**Search among crystals of space group R3m that contain phosphorus by band gap**

Which of 9 crystals of space group R3m that contain phosphorus has a band gap of 1.10 eV, within 0.05 eV, is determined by calculating the band gap for one candidate at a time with RPBE in Quantum ESPRESSO 7.5. The calculations were performed on structures relaxed in advance with PBEsol. For every candidate, the mean atomic mass is available in advance, as listed here.

| candidate | mean atomic mass (u) |
|---|---|
| Al5As4P | 46.6 |
| Al2BiP | 73.5 |
| Al2AsP | 40.0 |
| Al2Ga2InP5 | 46.3 |
| In2AsP | 83.9 |
| Al2SbP | 51.7 |
| Ga2AsP | 61.3 |
| GaInP2 | 61.6 |
| AlIn4P5 | 64.1 |

Among crystals of space group R3m that contain phosphorus, a higher mean atomic mass has mostly gone with a smaller band gap in earlier results. The choice of candidate is guided by this.

Calculation of the first candidate, Al2AsP, yields 1.44 eV.

A higher mean atomic mass is sought because the last value is too high. The candidate Al2Ga2InP5 (46.3 u) is taken and gives 1.36 eV.

The last two results, joined by a straight line, point to a mean atomic mass of about 66.8 u. The candidate AlIn4P5, with 64.1 u, lies closest and gives 1.10 eV.

This crystal is therefore the one sought, and the search ends after three runs.